Al2AsP (R3m): matching a target mean nearest-neighbour distance through the biaxial strain in the (11-20) plane

Our goal was a mean nearest-neighbour distance of 2.3694 Å, within 0.0020 Å, for Al2AsP (R3m). The question was which biaxial strain in the (11-20) plane gave this, and we found out by calculation with GFN1-xTB in tblite 0.8.0. We restricted ourselves to -3.6, -2.4, -1.2 and 0 %, because no calculations could be carried out at any other setting.

We started at 0 % and got 2.3856 Å.

We were too high at this stage. Since stretching a crystal usually moves its atoms apart, we moved to −2.4 %, on the side that should correct this. That run gave 2.3527 Å.

A straight line through the last two runs reached the target at about −1.2 %. The nearest setting available was −1.2 %, which gave 2.3683 Å.

That was close enough, and the search ended here.